The aim was to find the biaxial strain in the (0001) plane at which the minimum direct gap of WMoS4 (P-6m2) reached 1.360 eV, within 0.008 eV. Calculations with PBE in GPAW were used. Structure relaxation had been done earlier with PBE+D3(BJ). Runs were possible only at 0, +0.5, +1 and +1.5 %.

A first calculation at 0 % returned 1.527 eV. Since the opening run sat at the edge of the available settings and came out too high, only one direction was left to search. +0.5 % followed and returned 1.471 eV. From a straight line through the last two points, the target lay at about +1.49 %. A run at the nearest available setting, +1.5 %, returned 1.365 eV. That met the target of 1.360 eV within the tolerance, which closed the search.